The question is at which pressure the density of KMgF3 (cubic perovskite) reaches 3.35 g/cm³, within 0.02 g/cm³. Calculations with PBEsol+D3(BJ) in GPAW answer it. Runs are available only at 0, 3, 6 and 9 GPa.

The first run, at 6 GPa, gives 3.45 g/cm³. The last result was too high. The next setting was chosen on the side indicated by a known effect. That effect is that pressure raises the density. With 3 GPa, the value is 3.35 g/cm³. The target of 3.35 g/cm³ is reached within the tolerance. The search ends here after two runs.